We determine the share of Na replaced by Li at which the mean nearest-neighbour distance of Na (bcc) reaches 3.430 Å to within 0.030 Å, using AM05 calculations in VASP 6.6.1. The search is restricted to the discrete settings 0, 37.5, 87.5 and 100 %.

At 0 %, the first run returns 3.614 Å. With the extreme setting yielding an excessive value in the first run, the remaining candidates all lie on a single side. The subsequent calculation at 37.5 % returns 3.411 Å. As this matches 3.430 Å within the tolerance, the procedure is complete after two runs.